The question is which of 9 point defects in crystals that contain nitrogen has a defect formation energy of 1.47 eV, within 0.30 eV. The defect formation energy is calculated with PBEsol in Quantum ESPRESSO, one candidate at a time.

From earlier calculations, the outward shift of the neighbours of each candidate is already known:

| candidate | crystal structure | defect | mean outward shift of neighbours (Å) |
|---|---|---|---|
| SiGe5N8 | F-43m | Ge vacancy (4-fold site), cell of 27 atoms | 0.21 |
| Si3Ge3N8 | C2 | Si vacancy (site 2 of 2), cell of 27 atoms | 0.15 |
| Hf4CN3 | Cmmm | Hf vacancy (next to 1 C and 5 N), cell of 31 atoms | 0.10 |
| ZrNb3C2N2 | P3m1 | N vacancy (next to 6 Nb), cell of 31 atoms | 0.01 |
| ZrHfTi2N4 | Pmmm | N vacancy (next to 2 Hf and 4 Ti), cell of 31 atoms | 0.11 |
| Nb3CN2 | P-6m2 | Nb vacancy (next to 6 N), cell of 23 atoms | 0.11 |
| ZrTiNbN3 | Imm2 | Zr vacancy, cell of 29 atoms | 0.02 |
| Zr3HfC3N | R3m | Hf-on-Zr antisite (site 1 of 3), cell of 32 atoms | −0.01 |
| YSc2Al3N6 | C2/m | Y-on-Sc antisite, cell of 36 atoms | 0.07 |

Going by earlier results for point defects in crystals that contain nitrogen, those with a larger outward shift of the neighbours mostly have a higher defect formation energy. This guides which one to try.

The first candidate is the Si vacancy in Si3Ge3N8, and its defect formation energy comes out as 10.53 eV. With the last result too high, the Hf-on-Zr antisite in Zr3HfC3N follows (outward shift of the neighbours −0.01 Å, which is smaller), and it gives −0.16 eV. Drawing a straight line through the last two points, the target sits near an outward shift of the neighbours of 0.01 Å. The closest remaining candidate is the N vacancy in ZrNb3C2N2 at 0.01 Å, which gives 2.25 eV. So the search ends without a match. Going by the results so far and the rule that guided the search, the crystal we want should have an outward shift of the neighbours between −0.01 Å and 0.01 Å, but none of the untried candidates lies in that window. The closest I got was the N vacancy in ZrNb3C2N2, at 2.25 eV.